Using VASP with PBE, we search for the pressure that brings the volume per atom of HfSe2 (P4_2/nmc) to 23.724 Å³ within 0.030 Å³. The accessible settings are restricted to 0, 0.5, 1, 1.5 and 2 GPa.

A first calculation at 2 GPa returns 23.314 Å³. The value obtained so far is too low. It is known that pressure lowers the volume per atom, so the search moves to 1.5 GPa and obtains 23.449 Å³. Linear estimation from the two latest runs gives about 0.48 GPa. The nearest available setting is 0.5 GPa, which returns 23.733 Å³. No further adjustment is required, as this result meets the tolerance.